# Finding the biaxial strain in the (100) plane at which SnSiO4 (Cmmm) has the desired mean nearest-neighbour distance

Calculations with PBE, run in VASP 6.6.1, are used to find the biaxial strain in the (100) plane that gives SnSiO4 (Cmmm) a mean nearest-neighbour distance of 1.8610 Å within 0.0007 Å. Calculations are possible at -1.6, -0.8, 0, +0.8 and +1.6 % and at no other settings.

Starting at 0 %, the result is 1.8539 Å. The value obtained is too low. Physically, stretching a crystal usually moves its atoms apart. The search accordingly proceeds to +1.6 %, with a result of 1.8611 Å. This value meets the tolerance, and no further runs are needed. Interpolating between the runs gives about +1.578 % for a value of exactly 1.8610 Å.